### Looking through films with (11-20) faces for the electron affinity we are after

Among 14 films with (11-20) faces, which one has an electron affinity close to 3.223 eV? We accept anything within 0.090 eV. Each run is an r2SCAN calculation in the unnamed plane-wave code.

Earlier calculations already give the band gap for each candidate. The table shows them.

| candidate | crystal structure | film | band gap (eV) |
|---|---|---|---|
| MgZn4SeS4(11-20) | R3m | 7.7 Å | 2.98 |
| Si3Ge(11-20) | R3m | 5.8 Å, H-capped | 1.72 |
| InGaZnO4(11-20) | R3m | 8.4 Å | 1.89 |
| AlGaBiAs(11-20) | R3m | 12.6 Å | 0.53 |
| Zn2Cd2SeS3(11-20) | R3m | 10.0 Å | 2.13 |
| ScZnGaO4(11-20) | R3m | 4.9 Å | 3.04 |
| LiAlO2(11-20) | R-3m | 11.2 Å | 4.27 |
| GaInBiAs(11-20) | R3m | 6.6 Å | 0.40 |
| MgO(11-20) | wurtzite | 6.6 Å | 3.71 |
| GaHgSbTe(11-20) | R3m | 4.4 Å | 1.41 |
| SiC2(11-20) | P3m1 | 8.8 Å | 0.15 |
| AlGa2InSb4(11-20) | R3m | 4.4 Å | 1.38 |
| Hg2Pb3Te5(11-20) | – | 11 Å, Hg at the surface | 0.63 |
| AlGaAsN(11-20) | P3m1 | 5.4 Å | 0.86 |

Earlier results give us a hint for films with (11-20) faces. Those with a larger band gap mostly have a smaller electron affinity. We let this guide the choice.

First up is SiC2(11-20), which gives 4.848 eV. Too high. We move to Zn2Cd2SeS3(11-20), whose band gap is larger at 2.13 eV. That gives 3.978 eV. The last two results define a straight line. That line reaches the target near a band gap of 3.85 eV. So we take MgO(11-20), at 3.71 eV, and get 2.158 eV. Fit a line through the two latest results. It suggests a band gap of roughly 2.79 eV. Among the rest, MgZn4SeS4(11-20) is closest with 2.98 eV. That gives 3.255 eV. That is close enough to the target. This crystal is the one, and it took four runs to find.